The volume per atom of AlB3AsN3 (P3m1) is to be brought to 10.298 Å³, within 0.030 Å³, by choice of the pressure. Runs at several settings are calculated with r2SCAN+D3(BJ) in VASP 6.6.1. Runs can be performed at the following settings only: 0, 1, 2 and 4 GPa.

At 0 GPa, a value of 11.010 Å³ is found in the first run. Because pressure lowers the volume per atom, a value that is too high indicates on which side the next setting should lie. The setting 2 GPa was taken and yielded 10.603 Å³.

The last two runs are joined by a straight line, which meets the target at about 3.5 GPa. The nearest setting, 4 GPa, gives 10.311 Å³. This result is accepted, as it falls within the tolerance of the target. The search required three runs.